The aim is to identify, among 8 crystals that contain tellurium, one with a formation energy of -0.686 eV/atom within 0.020 eV/atom. The candidates are calculated one after the other with PET-MAD-S 1.6+D3(BJ) in UPET. Values of the mean atomic mass, known beforehand for every candidate, are collected in the following table.

```
candidate          mean atomic mass (u)
In8Te3Se3S2 (Pm)                    100
BiSbTe3 (Cm)                        143
LaTeCl (P6_3mc)                     101
Zn6Te4SeS (C222)                     84
MgAg2GeTe4 (Ama2)                   103
Bi2TeSeS (R3m)                      131
ZnCd3Te2S2 (Cmm2)                    90
BiSb3Te4Se2 (Pm)                    124
```

Earlier results for crystals that contain tellurium show that those with a higher mean atomic mass mostly have a higher formation energy. This is used to guide the choice of candidates. The calculation is first performed for In8Te3Se3S2, yielding a formation energy of -0.597 eV/atom. Since the value exceeds the target, a candidate with a lower mean atomic mass is chosen, namely ZnCd3Te2S2 (90 u). The calculation yields -0.679 eV/atom. With -0.679 eV/atom, ZnCd3Te2S2 meets the target of -0.686 eV/atom, after two runs.